Target: an elastic constant C44 of 51.78 GPa, within 2.00 GPa. Candidates: 11 crystals that contain silver. Method: r2SCAN in the unnamed plane-wave code, one candidate per run. Values of volume per atom for each candidate, from earlier calculations, are listed below.

| candidate | structure | volume per atom (Å³) |
|---|---|---|
| Ga2CuAgSe4 | I-4 | 23.3 |
| Ag2HgSiTe4 | I-42m | 31.6 |
| AgIr2W | P4/mmm | 15.4 |
| AgGaS2 | P3m1 | 18.9 |
| AlCu2AgTe4 | I-42m | 27.7 |
| ZnAg | CsCl type | 15.5 |
| K2InAgCl6 | Fm-3m | 27.8 |
| AgPt | P4/mmm | 16.2 |
| NiAgSn2 | P-3m1 | 19.8 |
| AgInTe2 | I-42d | 34.1 |
| AlGaAg2Se4 | I-4 | 24.7 |

Among crystals that contain silver, a larger volume per atom has mostly been found together with a lower elastic constant C44 in earlier results. This trend is used to select candidates. The search starts with NiAgSn2, which gives 48.33 GPa. Below target. Next is AgPt, with a smaller volume per atom (16.2 Å³). Result: 52.61 GPa. The crystal therefore matches the target, and no further candidates are needed.